We seek, among 10 crystals that contain indium, one with a band gap of 1.304 eV (tolerance 0.080 eV). Candidates are calculated one by one with rSCAN in VASP 6.6.1. The crystal structures had previously been relaxed with PBE.

Each candidate's mean atomic mass is already available and is listed here.

\begin{tabular}{lr}
\hline
candidate & mean atomic mass (u) \\
\hline
Ga2In3As2P3 (Cm) & 72.7 \\
GaIn3As2P2 (Cm) & 78.2 \\
Mn2InAgTe4 (I-42m) & 105.4 \\
Al2Ga3InN6 (P3m1) & 38.5 \\
InHg (R-3m) & 157.7 \\
LuInO3 (I4/mcm) & 67.6 \\
In2SiO5 (Pnma) & 42.2 \\
AlIn4N5 (R-3m) & 55.6 \\
GaIn4As4P (Cm) & 86.0 \\
AlGa2InS6 (Cm) & 47.4 \\
\hline
\end{tabular}

Earlier results for crystals that contain indium show that those with a higher mean atomic mass mostly have a smaller band gap. This guides the choice.

The first candidate is InHg. Its band gap comes out at 0.000 eV. The result is too low, so a crystal with a lower mean atomic mass comes next: Mn2InAgTe4, with a mean atomic mass of 105.4 u. It gives 1.371 eV. That is close enough to the target, so this crystal is the answer.